In this example, runs with PET-OMat-S in UPET are made at different settings of biaxial strain in the (0001) plane until the strain normal to the plane of SiGe2Sn (P3m1) lies within 0.1 % of -0.6 %. Runs can be carried out at -1.5, -0.75, +0.75 and +1.5 %, and at no other setting.

The search starts at +0.75 %. The result there is -0.3 %. The current value is too high, and a crystal that is stretched in a plane usually gets thinner across it. Accordingly, +1.5 % is chosen next. It gives -0.6 %. This meets the target of -0.6 % within the tolerance. The search is complete.